Which of 13 crystals of two elements has a volume per atom of 9.916 Å³, within 0.500 Å³? Candidates are calculated one at a time with HSEsol in the unnamed plane-wave code.

The mean atomic mass is available for all candidates and appears in the following table.

| candidate | structure | mean atomic mass (u) |
|---|---|---|
| VSi2 | Cmcm | 35.7 |
| Zr2S | P6_3/mmc | 71.5 |
| PbSe | rock salt | 143.1 |
| WGe2 | I4/mmm | 109.7 |
| CdSe | rock salt | 95.7 |
| NiGe | Pnma | 65.7 |
| WSi2 | I4/mmm | 80.0 |
| SiC | P3m1 | 20.0 |
| V2C | CdI2 type | 38.0 |
| CdS | rock salt | 72.2 |
| Al5Pd | I4/mcm | 40.2 |
| Nb3Ge | Pm-3n | 87.8 |
| MoP | NiAs type | 63.5 |

The choice of candidates is guided by earlier results for crystals of two elements. In these, the volume per atom is mostly larger when the mean atomic mass is higher.

The first candidate is Zr2S, with a volume per atom of 19.702 Å³. Too high a result calls for a lower mean atomic mass. The candidate VSi2, at 35.7 u, gives 12.532 Å³. From a straight line through the last two results, the target lies at a mean atomic mass of about 22.6 u. The next candidate is SiC, with 20.0 u. Its result is 10.177 Å³. This crystal meets the target within the tolerance. The search is complete.